At which biaxial strain in the (001) plane does the mean nearest-neighbour distance of MgZnCd2S4 (Pm) come to 2.4263 Å, within 0.0010 Å? This is answered with calculations using PBEsol in the unnamed plane-wave code. The choice is limited to -1.2, 0, +1.2 and +2.4 %, because runs were possible only at these settings.

Starting at -1.2 % gives a value of 2.3965 Å. Up to this point the value was too low. It is known that stretching a crystal usually moves its atoms apart, so the search moved to 0 % and obtained 2.4060 Å. From a straight line through the last two runs, the target should be reached near +2.6 %. The run at +2.4 %, the nearest available setting, gives 2.4261 Å. The difference from the target is within the tolerance, and the search was complete after three runs.

The table below lists all runs described above, in the order in which they were made.

```
strain (%),mean nearest-neighbour distance (Å)
-1.2,2.3965
0,2.4060
2.4,2.4261
```